This section finds the pressure giving Al3Cu2Pt (Fmm2) a volume per atom of 14.60 Å³, within 0.05 Å³, using EAM calculations in LAMMPS 22 Jul 2025. Calculations are available only at 0, 1.5, 3 and 4.5 GPa.

The first run, at 0 GPa, gives 14.72 Å³. The current value is too high. Since pressure lowers the volume per atom, the next setting is 3 GPa, which gives 14.23 Å³.

The results at 0 GPa and 3 GPa enclose the target. A run at 1.5 GPa, between the two, gives 14.46 Å³. No setting reaches the target. 0 GPa and 1.5 GPa are neighbouring settings whose results bracket 14.60 Å³, but neither lies within the tolerance. The closest is 0 GPa, with 14.72 Å³. Linear interpolation between the two results reaches 14.60 Å³ at about 0.7 GPa.